**Target shear modulus: a search across crystals of two elements**

Which of 10 crystals of two elements has a shear modulus of 44.5 GPa, within 7.0 GPa? To answer this, I calculated the shear modulus of one candidate after another with PBEsol in Quantum ESPRESSO. From earlier calculations, I have the following values of mean nearest-neighbour distance for the candidates.

```
candidate	structure	mean nearest-neighbour distance (Å)
SiC	NiAs type	2.03
BaSr3	Fm-3m	4.10
MgTe	rock salt	2.95
PbTe	rock salt	3.22
SnO2	P4_2/mnm	2.07
PtRu	P4/mmm	2.70
CdTe	wurtzite	2.81
Ta2C	CdI2 type	2.18
TlCl	Cmcm	2.94
TiAl	NiAs type	2.83
```

Among crystals of two elements, a larger mean nearest-neighbour distance has mostly gone with a lower shear modulus in earlier results, and I chose candidates accordingly.

The shear modulus of MgTe, the first candidate, is 33.5 GPa. Because this is too low, I picked TiAl next, with a smaller mean nearest-neighbour distance (2.83 Å). The calculation yields 44.3 GPa. This crystal is therefore the one I was looking for.